# Using the biaxial strain in the (0001) plane to reach a target mean nearest-neighbour distance for Mn3Co3S8 (R-3m)

The task: find the biaxial strain in the (0001) plane at which Mn3Co3S8 (R-3m) has a mean nearest-neighbour distance of 2.1837 Å, give or take 0.0020 Å. Calculations with MACE-MPA-0, run in MACE 0.3.16, will answer it. You cannot pick any value you like here. Runs are possible at -1.2, 0, +1.2 and +2.4 %, and at no other settings.

At +1.2 %, the first run comes out at 2.2102 Å. So far the value is too high. Since stretching a crystal usually moves its atoms apart, the next setting should lie on the side this points to, so we try −1.2 %. It gives 2.1840 Å. This result is close enough to the target of 2.1837 Å, and the search stops here after two runs.